The aim was a density of states near the Fermi level of 0.779 states/eV per atom for Al4Ir2Ru2Mo (P3m1), to within 0.005 states/eV per atom, by adjusting the strain along [0001] under uniaxial stress. The calculations used PBEsol in Quantum ESPRESSO. The available settings are limited to -1.5, 0, +1.5 and +3 %, so the answer has to be taken from among these.

At 0 %, the calculation gives 0.745 states/eV per atom. That is too low, and a single run does not show which way to go, so the next run was at -1.5 %. It gave 0.782 states/eV per atom. This meets the target within the tolerance. The search is complete after two runs. For reference, interpolation between the calculated points puts the exact value of 0.779 states/eV per atom at roughly -1.38 %.